Out of 12 crystals that contain sulfur, one with a formation energy of −0.9779 eV/atom is sought, within 0.0400 eV/atom. Each candidate is calculated in turn with r2SCAN in VASP 6.6.1.

The mean atomic mass is already known for every candidate:

| candidate | structure | mean atomic mass (u) |
|---|---|---|
| Sn3Se2S | Immm | 91 |
| MgCd3SeS3 | R3m | 67 |
| NaInS2 | I-42d | 50 |
| ZnCd5SeS5 | Cm | 72 |
| MgCd6Hg5Te6S6 | P31m | 111 |
| CdHg2S3 | Cmc2_1 | 102 |
| Na2SrSiS4 | P-42_1m | 36 |
| MgCdSeS | P3m1 | 62 |
| TiSn3Te4S4 | C2/m | 87 |
| GePbTeS | R3m | 110 |
| Zn3SeS2 | P6_3mc | 57 |
| Zr2CS | P6_3/mmc | 57 |

Previous results for crystals that contain sulfur suggest a link: a higher mean atomic mass mostly comes with a higher formation energy. The choice of candidates follows this.

Na2SrSiS4 is calculated first. The result is −1.4130 eV/atom.

The result is below the target. A crystal with a higher mean atomic mass is next, MgCdSeS at 62 u, and it gives −1.1521 eV/atom.

A straight line through the last two results reaches the target at a mean atomic mass near 79 u. Next is ZnCd5SeS5, closest at 72 u, which gives −0.8045 eV/atom.

A straight line through the last two results puts the target at a mean atomic mass of about 67 u. Of the remaining candidates, MgCd3SeS3 comes nearest, with 67 u, and gives −0.9849 eV/atom.

That settles it: this is the crystal that was looked for.